# Determination of the biaxial strain in the (100) plane at which TaNi2 (I4/mmm) reaches a target maximum zone-centre phonon frequency without LO shift

Target: maximum zone-centre phonon frequency without LO shift of TaNi2 (I4/mmm) equal to 199.14 cm⁻¹, tolerance 0.80 cm⁻¹. Variable: biaxial strain in the (100) plane. Method: MACE-MPA-0. Program: MACE. Runs are available only at the following settings: 0, +0.75, +1.5 and +2.25 %.

The initial calculation at 0 % yields 214.99 cm⁻¹. The first run used a setting at one end of the available range and gave a value above the target. Only settings on one side remain. The next run uses +1.5 % and gives 204.79 cm⁻¹. The last two results, joined by a straight line, put the target near +2.33 %. The run is made at +2.25 %, the closest available setting, and gives 199.22 cm⁻¹. This value lies within the tolerance around the target of 199.14 cm⁻¹, so the search stops here.

All runs described above are listed below in order of execution.

```
strain (%)  max. phonon at Γ, no LO shift (cm⁻¹)
0                                         214.99
1.5                                       204.79
2.25                                      199.22
```